Target: a mean nearest-neighbour distance of 3.027 Å for Cs2Pb2Br5Cl (Fmm2), to within 0.001 Å. Variable: biaxial strain in the (010) plane. Calculations: PBEsol, Quantum ESPRESSO. Calculations are available only at -2.4, -1.6, -0.8 and 0 %.

Run 1: 0 %, result 3.036 Å. The result is too high. The next setting, -1.6 %, was taken on the side indicated by the fact that stretching a crystal usually moves its atoms apart. It gave 3.019 Å.

By a linear estimate from the two latest runs, the target lies at about -0.85 %. The run is made at -0.8 %, the nearest possible setting, and gives 3.027 Å. This is within the tolerance of the target, and the search ends.